# Finding the pressure that gives SrCaZrHfO6 (F-43m) a chosen band gap

The question for SrCaZrHfO6 (F-43m) is at which pressure its band gap reaches 4.099 eV, within 0.006 eV. We answer it with r2SCAN calculations in VASP 6.6.1. It is worth keeping in mind that the runs are limited to a fixed set of settings, namely 0, 3, 6 and 12 GPa.

Our first run is at 0 GPa. It gives 4.064 eV.

Since the first run, made at the end of the range, gave a value that was too low, every setting that could raise it lies on the same side. We take 6 GPa next and find 4.134 eV.

The linear estimate from the last two runs is about 3.0 GPa. The nearest available setting is 3 GPa, and there the value is 4.100 eV.

With this value inside the tolerance, the search is complete after three runs.

The following table summarises the runs made, keeping the order in which they were done.

```
pressure (GPa),band gap (eV)
0,4.064
6,4.134
3,4.100
```